This example asks at which biaxial strain in the (001) plane the band gap of Cs3RbCl4 (Cmmm) equals 4.746 eV, to within 0.010 eV. We answer it by calculations in GPAW with PBE. Calculations are available only at the following settings: -1, 0, +1 and +2 %.

The search begins at 0 %, where the result is 4.942 eV. The value is too high. Since one run cannot tell us in which direction to move, we try a second setting, −1 %, and obtain 4.992 eV. The direction was wrong, so we go the other way, to +2 %. The result is 4.741 eV. That is close enough to 4.746 eV, and the search stops after three runs. By interpolation between the runs, we can estimate that exactly 4.746 eV is reached at about +1.95 %.